# ZrTi3O8 (Cm): setting the formation energy by share of O replaced by S

Using SevenNet 0.13.0 with SevenNet-0+D3(BJ), runs for ZrTi3O8 (Cm) at different values of share of O replaced by S are made until the formation energy comes within 0.07 eV/atom of -1.51 eV/atom. Of all possible settings, only 0, 12.5, 50, 87.5 and 100 % can be used in a run.

Starting point 12.5 % yields -2.83 eV/atom.

The value lies below the target. Since one run cannot tell which direction helps, a second is made at 0 %, with -3.14 eV/atom.

From the last two runs, a linear estimate gives roughly 66 %. The closest setting that can be run is 50 %, and it yields -2.15 eV/atom.

Drawing a straight line through the two latest results puts the target at about 82 %, so 87.5 % is used as the nearest available setting. Result: -1.52 eV/atom.

The result at 87.5 %, -1.52 eV/atom, lies within the tolerance, so the search stops here after four runs.